For SrS (rock salt), the share of Sr replaced by Ba giving a density of 4.4 g/cm³ (within 0.1 g/cm³) is determined by a series of PET-OMAD-S runs in UPET. No settings other than 0, 25, 75 and 100 % were considered in the runs.

A first run at 25 % gives 3.9 g/cm³. The value is too low. Since one run does not show which way to go, a second run is made at 0 %, giving 3.7 g/cm³. Since the last step was in the wrong direction, the next run is made at 75 %, on the other side. This yields 4.2 g/cm³. The direction was correct, though the target was not yet reached. At 100 %, further along, 4.4 g/cm³ is obtained. With this, the tolerance is satisfied. In total, four runs were made.